The task is to find the biaxial strain in the (10-10) plane that brings the volume per atom of SiC (P3m1) to 10.728 Å³, within 0.040 Å³, using PBE in GPAW. Our options for the calculation are -2, -1, 0, +1 and +2 %. Any answer has to be one of these.

Our first run is at 0 %, and it returns 10.549 Å³. We are too low at this point. The physics helps here: stretching a crystal usually gives it more volume. So we move to +2 %, and that gives 10.905 Å³. Put a straight line through the last two results and it crosses the target around +1.0 %. The closest setting on offer is +1 %, which gives 10.725 Å³. That is within the tolerance, so we stop.